# Finding the share of Mg replaced by Cd that gives CaMg2Sb2 (P-3m1) the density I want

The aim is to locate the share of Mg replaced by Cd for which the density of CaMg2Sb2 (P-3m1) comes to 5.24 g/cm³ within 0.10 g/cm³, using PET-OMAD-S in UPET. The calculations can only be done at 0, 25, 50, 75 and 100 %, not at values in between.

Starting at 25 %, the calculation yields 4.52 g/cm³.

The result lies below the target, and a second run at 50 % is needed to see which way the value moves. It comes out at 5.04 g/cm³.

The direction was right, but the step was too small. Going further, to 100 %, yields 6.07 g/cm³.

The target lies between the results at 50 % and 100 %, so the next run is at 75 %, in between, and it gives 5.56 g/cm³.

The search ends without a match. Between 50 % and 75 %, two adjacent settings, the result passes through 5.24 g/cm³, but neither falls within the tolerance. The nearer of the two is 50 %, giving 5.04 g/cm³, and a linear estimate places the target near 60 %.

Putting the runs together in the order they were made gives the following table.

\begin{tabular}{lr}
\hline
share replaced (\%) & density (g/cm³) \\
\hline
25 & 4.52 \\
50 & 5.04 \\
100 & 6.07 \\
75 & 5.56 \\
\hline
\end{tabular}